Tuning the lattice parameter a of MgPbSe2 (I4/mcm) through the pressure

To find the pressure for which the lattice parameter a of MgPbSe2 (I4/mcm) equals 7.379 Å within 0.010 Å, we run a series of PBE calculations in GPAW. The choice is restricted to the settings 0, 1, 2 and 4 GPa, since runs are possible at these values only.

At 2 GPa, the starting point, the result is 7.465 Å. So far the value is too high. Since pressure usually shortens the lattice parameters, the next run moves to the side that this points to, with 4 GPa, and gives 7.374 Å. The result falls within the tolerance, which completes the search in two runs. An interpolation between the runs places the exact value of 7.379 Å at roughly 3.89 GPa.